Tuning the band gap of Si2N2O (Cmc2_1) by biaxial strain in the (001) plane

This workflow looks for the biaxial strain in the (001) plane that brings the band gap of Si2N2O (Cmc2_1) to 5.38 eV, allowing a deviation of 0.01 eV, and answers the question with rSCAN calculations in GPAW. A prior relaxation with PBE provided the crystal structures on which these calculations are based. No runs can be made between the listed settings, which are -0.5, 0, +0.5 and +1 %.

A first calculation at 0 % yields 5.45 eV.

The value lies above the target. Since one run alone does not reveal the direction, a second run is made at +1 %, which gives 5.31 eV.

A linear estimate based on the last two runs gives about +0.50 %, and the run at the nearest available setting, +0.5 %, results in 5.38 eV.

With this, the target of 5.38 eV is met within the tolerance, and no further runs are needed.